### The band gap of crystals of four elements and the search for a target value

We search 13 crystals of four elements for a band gap of 0.698 eV, within 0.100 eV, and calculate the band gap for one candidate at a time with PBE in VASP 6.6.1. For every candidate, the mean atomic mass is already known. The table shows these values.

```
candidate            mean atomic mass (u)
HfTa3Nb2N6 (Cm)                     82.60
CuHgSBr (Pmma)                      94.03
Sn2Pb4Bi2O13 (Imm2)                 80.58
Cs6CdNiO2 (P-6m2)                  100.06
SrTaNb2C6 (Cm)                      52.64
CoNiPdRu (Pmmm)                     81.28
CaLi2SiO4 (I-42m)                   18.25
Ba3PbS2O10 (Cm)                     52.71
CoCu2SiS4 (I-42m)                   42.79
LaMgAlAu (F-43m)                    96.79
CaPb2TeO6 (Fm-3m)                   67.81
BaSc2ZrO6 (R32)                     41.45
Sc4AlGaN6 (Pmmm)                    30.05
```

To choose the next candidate, I rely on earlier results for crystals of four elements: those with a higher mean atomic mass mostly have a smaller band gap. Our first calculation treats SrTaNb2C6 and gives a band gap of 0.000 eV. With the result below the target, we turn to a lower mean atomic mass. The candidate CoCu2SiS4 has a mean atomic mass of 42.79 u and gives 0.000 eV. Since the last value is too low, the next candidate is Sc4AlGaN6, with a lower mean atomic mass of 30.05 u. We obtain 0.678 eV. This matches 0.698 eV within the tolerance, so the search ends here after three runs.